Among 10 crystals that contain molybdenum, one is sought whose density of states near the Fermi level equals 0.30 states/eV per atom to within 0.02 states/eV per atom. Candidates are calculated in turn with vdW-DF, using SIESTA 5.4.2. Before these calculations, the structures were relaxed with a different method, PBEsol. Each candidate is listed below with its mean atomic mass, a quantity already known:

```
candidate            mean atomic mass (u)
Tl6Mo (Fm-3m)                      188.89
AlMoB (Cmcm)                        44.58
Ta3Mo3N4 (P4mm)                     88.67
WMoC (P3m1)                         97.27
CoNi2PtMo4 (P4/mmm)                 94.40
W4Mo3 (Fmm2)                       146.17
Sr2MoO4 (I4/mmm)                    47.88
Ag6Mo (Fm-3m)                      106.17
WMo (Cmmm)                         139.90
W3Mo2 (I4/mmm)                     148.68
```

Among crystals that contain molybdenum, a higher mean atomic mass has generally gone together with a higher density of states near the Fermi level in earlier results, and the search makes use of this. The search begins with Ag6Mo. Its density of states near the Fermi level is calculated to be 0.49 states/eV per atom. A lower mean atomic mass is called for, as the last value was too high. For Ta3Mo3N4, with a mean atomic mass of 88.67 u, the calculation gives 0.31 states/eV per atom. This crystal therefore meets the requirement, and the search ends.